## A target band gap among crystals of three elements

The question is which of 15 crystals of three elements has a band gap of 1.68 eV, within 0.10 eV. We calculate the band gap one candidate at a time, with TASK in GPAW 26.7.0. The crystal structures were relaxed beforehand with PBEsol. We already know the mean atomic mass of all candidates, as follows.

```
candidate         structure  mean atomic mass (u)
VCu3Se4               P-43m                    70
In2SbAs               P-4m2                   107
GaAlAs2                P3m1                    62
TiGeO4                 Cmmm                    31
GeSnO3     cubic perovskite                    48
Pb3Se2S               P-3m1                   135
AlGa2N3                Immm                    35
In4Te3S                  Pm                   109
TiPtSi         half-Heusler                    90
Na3SbSe4              I-43m                    63
B2SbP                 P-4m2                    44
LiCoO2                 R-3m                    24
Cd2AsCl                 R3m                    84
LuGaO3                 P3m1                    59
CaTiO3     cubic perovskite                    27
```

Earlier results for crystals of three elements show that those with a higher mean atomic mass mostly have a smaller band gap, and this guides the choice.

First we calculate LiCoO2 and obtain 1.82 eV. Since the value is too high, we pick a candidate with a higher mean atomic mass. That is TiGeO4, at 31 u, which yields 2.15 eV. The result for TiGeO4 went against the rule of thumb, away from the target. This shows the mean atomic mass is not the whole story, and the search continues. Since the value is too high, we pick a candidate with a higher mean atomic mass. That is GeSnO3, at 48 u, which yields 2.62 eV. Contrary to the rule of thumb, GeSnO3 took us further from the target. The mean atomic mass alone does not decide the outcome, and we carry on. We are above the target, so we move to a higher mean atomic mass and take Cd2AsCl (84 u). The result is 0.15 eV. From a linear estimate based on the last two results, the target lies at a mean atomic mass of about 62 u. The nearest remaining candidate, GaAlAs2 with 62 u, gives 1.79 eV. A straight line through the last two results puts the target at a mean atomic mass of about 63 u. Of the remaining candidates, Na3SbSe4 comes nearest (63 u), and it gives 1.70 eV. This crystal satisfies the requirement, and we can stop after six runs.